Take 8 crystals that contain arsenic. We're looking for an effective hole mass of 0.152 mₑ, to within 0.007 mₑ. We compute one candidate at a time, with PBE+D3 in CP2K 2026.2. Before these runs, the structures had already been relaxed, using PBE. Here is what earlier calculations give for the minimum direct gap of each candidate.

```
candidate         minimum direct gap (eV)
Al6GaAs6P (Imm2)                    1.467
Al4SbAsP2 (Cm)                      0.952
Ga3BAs4 (P-43m)                     0.515
Al2Ga2InAs5 (Cm)                    0.497
Al5As4P (R3m)                       1.896
Al6GaAs6N (Imm2)                    0.953
Ga3AlAs4 (P-43m)                    0.452
Al4AsP3 (R3m)                       2.251
```

We look at earlier results for crystals that contain arsenic. Those with a larger minimum direct gap mostly show a larger effective hole mass. So we choose with that in mind.

We start with Al4SbAsP2. Its effective hole mass comes out at 0.252 mₑ. Above target. Next is Ga3AlAs4, whose minimum direct gap is smaller, at 0.452 eV. We get 0.077 mₑ. Draw a straight line through the last two results. Target at a minimum direct gap of about 0.666 eV. So we take Ga3BAs4, whose minimum direct gap is 0.515 eV. That gives 0.099 mₑ. Here is where the search stands after three runs. Going by the results and the rule that guided us, the crystal we want should have a minimum direct gap between 0.515 eV and 0.952 eV. No candidate left to try sits in that window. The closest result was for Ga3BAs4, with 0.099 mₑ.